Which of 10 crystals that contain manganese has a Fermi velocity of 3.496 ×10⁵ m/s, within 0.100 ×10⁵ m/s? To find out, the Fermi velocity is calculated with revPBE in GPAW 26.7.0, one candidate at a time. These calculations start from structures that had already been relaxed with PBE.

The following table lists the known mean atomic mass of each candidate.

```
candidate,mean atomic mass (u)
MnAlPt2 (Heusler),118.0
MnAlAu2 (Heusler),119.0
Ti2MnOs (Heusler),85.2
NbMn (R-3m),73.9
MnAlGa2 (Heusler),55.3
MnCoPd2 (Pmmm),81.7
MnCrP2 (P-3m1),42.2
MnS (rock salt),43.5
MnMoP2 (P-3m1),53.2
MnFeNi2 (P4/mmm),57.0
```

The search is guided by earlier results for crystals that contain manganese, in which a higher mean atomic mass usually came with a higher Fermi velocity. The search starts with NbMn, whose Fermi velocity turns out to be 4.499 ×10⁵ m/s. The result lies above the target. We move to a crystal with a lower mean atomic mass, MnFeNi2 (57.0 u), and get 3.460 ×10⁵ m/s. This is the crystal the search was looking for, found after two runs.